Using WC in SIESTA 5.4.2, we went through 13 crystals of four elements one candidate at a time, looking for one with a band gap of 2.21 eV, within 0.08 eV.

Each candidate's formation energy is already available from earlier calculations, and we list these values here.

```
candidate    structure  formation energy (eV/atom)
Al2Ga2AsP3          Pm                       -0.46
ZnCdGe2O6           R3                       -1.66
BaCaTi2O6         Amm2                       -3.33
Zn3Hg3SeS5        P3m1                       -0.46
Ca2NbSnO6         I4/m                       -2.67
Sr3HfTi2O9       P-3m1                       -3.54
Al2AgAsSe2       I-4m2                       -0.52
SrTi2PbO6         P4mm                       -2.92
ZnAl3FeNi3        P4mm                       -0.48
MnCu2SnS4        I-42m                       -0.41
MgZn5Te3Se3       P3m1                       -0.47
NbPb2SbO6       P4/mmm                       -1.69
Ca2LaGeP          P4mm                       -0.48
```

For crystals of four elements, earlier results indicate that the band gap is mostly smaller where the formation energy is higher. We rely on this when choosing candidates. The first candidate is MnCu2SnS4, with a band gap of 0.00 eV. To bring the result up, we pick a crystal with a lower formation energy, namely Sr3HfTi2O9 (-3.54 eV/atom), and obtain 2.20 eV. The result falls within the tolerance, so this is the crystal the search was after.